**Biaxial strain in the (0001) plane required for a given strain normal to the plane in AlIn3P4 (R3m)**

At which biaxial strain in the (0001) plane does the strain normal to the plane of AlIn3P4 (R3m) reach 0.58 %, within 0.10 %? This is determined by calculations with PET-OMAD-S in UPET 0.3.1. Only the settings -2, -1, +1 and +2 % are available for calculation.

A first run at +1 % gives −0.60 %.

Result so far: too low. It is known that a crystal that is stretched in a plane usually gets thinner across it. Accordingly, −2 % was run next and gave 1.26 %.

By a straight line through the two latest results, the target lies at about −0.9 %. The run at −1 %, nearest to it, gives 0.63 %.

This meets the target of 0.58 % within the tolerance. No further runs were made.

The table below lists each run described above, in the sequence in which it was made.

```json
[
  {"strain (%)": 1, "normal strain (%)": -0.60},
  {"strain (%)": -2, "normal strain (%)": 1.26},
  {"strain (%)": -1, "normal strain (%)": 0.63}
]
```